### Finding the biaxial strain in the (0001) plane that gives HoB2 (P6/mmm) the wanted mean nearest-neighbour distance

This search looks for the biaxial strain in the (0001) plane that gives HoB2 (P6/mmm) a mean nearest-neighbour distance of 2.172 Å, within 0.003 Å. All runs use MACE-MPA-0 in MACE 0.3.16. Only a fixed set of settings is available for runs, namely -2, -1, 0, +1 and +2 %.

Starting at 0 %, we get 2.143 Å. The value so far is too low. Since stretching a crystal usually moves its atoms apart, the next setting to try is +2 %, and it gives 2.173 Å. This is close enough to the target of 2.172 Å, which ends the search after two runs.